Problem: at which strain along [111] under uniaxial stress does the Poisson's ratio of Ge (diamond) reach 0.2216, within 0.0007? Calculations with PBEsol in Quantum ESPRESSO answer this. Results can be obtained for -1.6, -0.8, 0, +0.8 and +1.6 %, and for no other settings.

To begin, +0.8 % is tried, giving 0.2112.
Too low so far. A second run at 0 %, needed to see the direction, gives 0.2135.
Further in the same direction, at -0.8 %, the result is 0.2183.
From the last two runs, a linear estimate gives about -1.35 %. Of the settings available, -1.6 % is nearest: 0.2216.
This is within the tolerance, so the search ends here.